Calculations with PBE in Quantum ESPRESSO, made for one candidate at a time, are to find which of 9 crystals of space group P1 has a band gap of 2.068 eV, within 0.100 eV. Previous calculations provide the formation energy for all candidates.

| candidate | formation energy (eV/atom) |
|---|---|
| Al5GaIn2O12 | -2.43 |
| LuScSiGeO7 | -2.88 |
| GaInP6O18 | -2.06 |
| Sc2GaInN4 | -0.89 |
| Li3TaTe4O12 | -1.51 |
| KNa7B4O10 | -2.06 |
| Si8GeSnC10 | -0.07 |
| MgZn3Ge2Sn2N8 | -0.14 |
| Li3NbTe4O12 | -1.48 |

Earlier results for crystals of space group P1 show that those with a higher formation energy mostly have a smaller band gap. This relation guides the choice among the candidates.

LuScSiGeO7 is taken first, with a result of 4.580 eV.

The value exceeds the target, so the search moves to a higher formation energy, taking Sc2GaInN4 (-0.89 eV/atom). Its result is 1.805 eV.

This is too low, so a crystal with a lower formation energy comes next: Li3NbTe4O12, with a formation energy of -1.48 eV/atom. It gives 3.007 eV.

After three runs, the search closes without a crystal of the required kind. The rule applied throughout, together with the values obtained, points to a formation energy between -1.48 eV/atom and -0.89 eV/atom, yet no remaining candidate lies in that range. Of the computed crystals, Sc2GaInN4 comes nearest, with 1.805 eV.